# Search over strain along [1-100] under uniaxial stress for a target transverse strain in AlW6SiC4 (P-6m2)

Sought here is the strain along [1-100] under uniaxial stress at which AlW6SiC4 (P-6m2) attains a transverse strain of −0.7 %, within 0.1 %, as calculated with PBEsol in VASP 6.6.1. Calculations can only be run at -2, -1, +1 and +2 %.

With the first setting, +1 %, the value is −0.3 %. Because a crystal that is stretched in one direction usually shrinks across it, a value that is too high calls for a move toward +2 %. The run there gives −0.6 %. The target of −0.7 % is met within the tolerance, and no further runs are needed.